At which share of Ag replaced by Hg does the lattice parameter c of RbIn6Ag4 (P-6m2) reach 4.7973 Å, within 0.0090 Å? Calculations with PET-OMat-S in UPET answer this. Values are available at 0, 8.33, 12.5 and 25 %. Other settings have no entries.

We start at 0 %. This gives 4.7009 Å. The first run used a setting at one end of the range. Its result was too low. Only settings on one side are left. The next run uses 8.33 % and gives 4.7655 Å. A linear estimate places the target at about 12.4 %. So the next run is at 12.5 %, which gives 4.7938 Å. This is within the tolerance. The search ends here.